Young's modulus across crystals that contain aluminium: progress toward a match

We set out to find which of 9 crystals that contain aluminium has a Young's modulus of 177.0 GPa, within 5.0 GPa, calculating the Young's modulus with PET-OMat-S in UPET for one candidate at a time. Earlier calculations have already given the formation energy for every candidate, and these values are collected in the following table.

| candidate | structure | formation energy (eV/atom) |
|---|---|---|
| Al4Co3Ni | R3 | -0.47 |
| Al4In2BiAs4P | P3m1 | -0.28 |
| AlCuSn | Ima2 | 0.01 |
| TiNbAl2Rh4 | Pmm2 | -0.65 |
| AlB2Sb2P | I-4m2 | 0.28 |
| AlAuIr3B7 | Pm | 0.07 |
| Al3Co2Cu | C2/m | -0.22 |
| Al3NiPt | P3m1 | -0.79 |
| Hf4AlInC2 | P-6m2 | -0.74 |

Among crystals that contain aluminium, a higher formation energy has generally gone together with a lower Young's modulus in earlier results, so the search was steered accordingly.

The first candidate was Hf4AlInC2, whose Young's modulus came out as 221.4 GPa.

That was higher than wanted, so the search continued with Al4In2BiAs4P, which has a higher formation energy at -0.28 eV/atom. Its result was 69.5 GPa.

From a linear estimate based on the last two results we expected the target near a formation energy of -0.61 eV/atom, so we took TiNbAl2Rh4, the closest remaining candidate at -0.65 eV/atom, and obtained 177.2 GPa.

With this result the sought crystal had been found, and no further candidates were examined.